Determination of the pressure at which ZnGeN2 (P-6m2) attains a specified volume per atom

For ZnGeN2 (P-6m2), the pressure is to be found at which the volume per atom equals 12.43 Å³ within 0.02 Å³. Runs are made with vdW-DF-cx in VASP 6.6.1. Calculations are available only at the settings 0, 0.5, 1 and 1.5 GPa.

The search is begun at 0 GPa, where 12.63 Å³ is found. A value that is too high has been obtained up to this point. Given that pressure lowers the volume per atom, the next run is made at 1 GPa. The result is 12.42 Å³. The result agrees with the target, 12.43 Å³, to within the tolerance. The search is therefore stopped. From interpolation between the runs, about 0.952 GPa is estimated for exactly 12.43 Å³.